The aim of this part was to find the share of Al replaced by In at which the Young's modulus of ScAl3O6 (R3) reached 196.40 GPa, within 9.00 GPa. To answer this, calculations were run with PBEsol in GPAW. Calculations could be done only for the settings 0, 33.3, 66.7 and 100 %, and no values between or beyond these were available.

I started at 66.7 %, which gave 224.06 GPa.

The value was above the target. Since one run could not show the direction, a second run was made at 100 %, which gave 178.43 GPa.

No setting met the tolerance. Neighbouring settings 66.7 % and 100 % gave results on either side of 196.40 GPa, yet both were too far from it. Of the two, 100 % came closest with 178.43 GPa. Interpolating linearly between them gave an estimate of about 87 %.